Finding the strain along [100] under uniaxial stress at which Zn4TeSe2S (Pmm2) reaches a target volume per atom

Question: at which strain along [100] under uniaxial stress does the volume per atom of Zn4TeSe2S (Pmm2) reach 23.06 Å³, within 0.02 Å³? Calculations with PBEsol in VASP 6.6.1 answer it. Runs are possible only at -2, -1, 0, +1 and +2 %.

At 0 %, the first result is 22.88 Å³.

The current result is too low. It is known that stretching a crystal usually gives it more volume. This points to +1 %, which gives 22.96 Å³.

A straight line through the last two results puts the target at roughly +2.2 %. At +2 %, the nearest setting available, the value is 23.05 Å³.

That is within the tolerance. The search ends after three runs.